### Tuning the mean nearest-neighbour distance of NbMoSe4 (single layer) by biaxial strain in its plane

We want the biaxial strain in its plane at which NbMoSe4 (single layer) has a mean nearest-neighbour distance of 2.580 Å, to within 0.001 Å. To find it we run PBE in VASP 6.6.1 at several settings. Calculations can be done at 0, +0.75, +1.5 and +2.25 %, and at no other setting.

We start at 0 % and get 2.565 Å.

Our last value was too low, and since stretching a crystal usually moves its atoms apart, we know where to look next. The run at +1.5 % gives 2.574 Å.

A linear estimate from the last two runs points to about +2.50 %. We run at the closest available setting, +2.25 %, and get 2.580 Å.

That is within the tolerance, so the search ends here.